# Screening crystals that contain aluminium for a wanted formation energy

The question for this entry: which of 11 crystals that contain aluminium has a formation energy of -0.4768 eV/atom, within 0.1000 eV/atom? We calculate the formation energy with LDA in GPAW 26.7.0, one candidate at a time. Before starting, it helps to have the mean nearest-neighbour distance of each candidate at hand. These values come from earlier calculations:

| candidate | mean nearest-neighbour distance (Å) |
|---|---|
| AlAg (NiAs type) | 2.7406 |
| Al3Ni (P-6m2) | 2.5151 |
| AlPO4 (I-4) | 1.5679 |
| Ta2NbAl9 (C2/m) | 2.6820 |
| LuAl2 (cubic Laves) | 2.8393 |
| Al4As3P (P3m1) | 2.4058 |
| AlMo (WC type) | 2.7201 |
| AlAgS2 (I-42d) | 2.3050 |
| Al2NiRu (P4/mmm) | 2.5111 |
| SrLaTiAlO6 (F-43m) | 2.0436 |
| Al2BiP (R-3m) | 2.6269 |

To pick candidates we lean on earlier results for crystals that contain aluminium: those with a larger mean nearest-neighbour distance mostly have a higher formation energy.

For Al2BiP, the first candidate, the formation energy is -0.1257 eV/atom.

Above target, so we go to Al3Ni, whose mean nearest-neighbour distance is smaller at 2.5151 Å. Result: -0.2163 eV/atom.

A straight line through the last two results puts the target at a mean nearest-neighbour distance of about 2.1936 Å. Of the candidates left, AlAgS2 comes nearest (2.3050 Å), and it gives -0.8430 eV/atom.

Fitting a straight line to the last two results gives an estimated mean nearest-neighbour distance of 2.4278 Å. Al4As3P, at 2.4058 Å, is the best match left. It yields -0.4941 eV/atom.

That meets the target of -0.4768 eV/atom within the tolerance, and the search stops here.